Which crystal should we pick? The candidates are 9 crystals of space group P4/nmm. The goal is a density of 4.1 g/cm³, within 0.2 g/cm³. We compute the density of each candidate separately, with CHGNet 0.3.0 in the chgnet package.

Below is the known mean atomic mass of each candidate.

| candidate | mean atomic mass (u) |
|---|---|
| ScAlN2 | 25.0 |
| AgPd | 107.1 |
| LiLaSO | 48.5 |
| SrCu2Sb2 | 91.6 |
| FeNi | 57.3 |
| CuBiTeO | 104.0 |
| BaMnGe | 88.3 |
| BaMnSbF | 83.3 |
| BaSrHfTiO6 | 54.7 |

Among crystals of space group P4/nmm, a higher mean atomic mass mostly goes with a higher density. This guides our choice.

1. Candidate one is FeNi, with a result of 8.6 g/cm³.
2. Too high, so the next pick has a lower mean atomic mass. That is ScAlN2, at 25.0 u, and it comes out at 4.1 g/cm³.

This crystal meets the target, 4.1 g/cm³, and we stop after two runs.